The aim here is to find the biaxial strain in the (001) plane at which the strain normal to the plane of KLiTe (P4/nmm) reaches -1.985 %, within 0.200 %. The calculations use SevenNet-l3i5 in SevenNet 0.13.0. The settings available for the runs were -2, -1, +1 and +2 %, and no others.

Our first run is at +1 %, and it comes out at -1.057 %. The value so far is too high. Since a crystal that is stretched in a plane usually gets thinner across it, the next setting should lie on the side that corrects this, so we try +2 %, which gives -2.026 %. That is close enough to the target of -1.985 %, and the search stops after two runs. From interpolation between the runs, exactly -1.985 % corresponds to roughly +1.96 %.